For Al3AsP2 (P3m1), we want to find the biaxial strain in the (10-10) plane at which the maximum zone-centre phonon frequency without LO shift comes to 425 cm⁻¹, within 1 cm⁻¹. We answer this with calculations using PET-MAD-S 1.6 in UPET. Only the following settings are open to us for calculations: 0, +0.75, +1.5 and +2.25 %. Any answer must come from one of these.

Our first calculation is at 0 %, and the result is 440 cm⁻¹.

A value that is too high at an extreme setting narrows the search a good deal: only the settings on one side are left. Following this, we move on to +0.75 %. The calculation gives 433 cm⁻¹.

The last two runs define a straight line, and that line reaches the target near +1.61 %. The closest setting on offer is +1.5 %. It gives 427 cm⁻¹.

That step helped, but the target is still ahead. We continue in the same direction to +2.25 %, which gives 421 cm⁻¹.

The search ends without a matching setting. The target of 425 cm⁻¹ lies between the results for +1.5 % and +2.25 %, which are neighbouring settings, but neither result is within the tolerance. The closer of the two is +1.5 %, with 427 cm⁻¹. A straight line between the two results would reach the target at about +1.75 %.

Here is a summary of each run in this example, in the same order as they were carried out.

```
strain (%)  max. phonon at Γ, no LO shift (cm⁻¹)
0                                            440
0.75                                         433
1.5                                          427
2.25                                         421
```